Problem: find the pressure for which the density of CoSi2 (fluorite) equals 5.190 g/cm³ within a tolerance of 0.007 g/cm³. Calculations use PBEsol in VASP 6.6.1. Consider only 0, 1.5, 3 and 4.5 GPa, since runs at any other setting are not possible here.

The first run, at 0 GPa, gives 5.098 g/cm³. With the value too low, the next setting is chosen on the side indicated by the fact that pressure raises the density. This is 3 GPa, and the result is 5.174 g/cm³. The last step went the right way but not far enough. The next run is at 4.5 GPa, further on, and gives 5.211 g/cm³. No available setting meets the tolerance. The target 5.190 g/cm³ falls between the results for 3 GPa and 4.5 GPa, which are adjacent settings. The closest result is 5.174 g/cm³, at 3 GPa. A straight line between the two results gives about 3.6 GPa for the target.

The runs described above are listed below in the order in which they were made.

| pressure (GPa) | density (g/cm³) |
|---|---|
| 0 | 5.098 |
| 3 | 5.174 |
| 4.5 | 5.211 |